The task: find the biaxial strain in the (001) plane at which K2NiO2 (I4/mmm) has a density of 2.932 g/cm³, to within 0.008 g/cm³. We compute with PW91 in SIESTA. Runs are possible at -3.6, -2.4, -1.2 and 0 %, and at no other setting.

We start at 0 % and obtain 2.778 g/cm³. We know that stretching a crystal usually lowers its density. With the current value too low, this points to -2.4 %, which yields 2.877 g/cm³. The last two runs, joined by a straight line, reach the target near -3.7 %. The run at -3.6 %, the nearest setting, returns 2.931 g/cm³. This matches the target 2.932 g/cm³ within the tolerance, so no further run is needed. The search uses three runs.